## How the share of Cd replaced by Hg sets the lattice parameter a of CdS (wurtzite)

Using the unnamed code with r2SCAN, we search for the share of Cd replaced by Hg at which the lattice parameter a of CdS (wurtzite) equals 4.1955 Å to within 0.0020 Å. We are restricted here to a fixed set of settings, namely 0, 33.3, 66.7, 83.3 and 100 %.

At 66.7 %, the first calculation yields 4.1826 Å. That lies below the target. To see which direction helps, we add a run at 100 %, and obtain 4.1949 Å. This is within the tolerance, so the search ends here.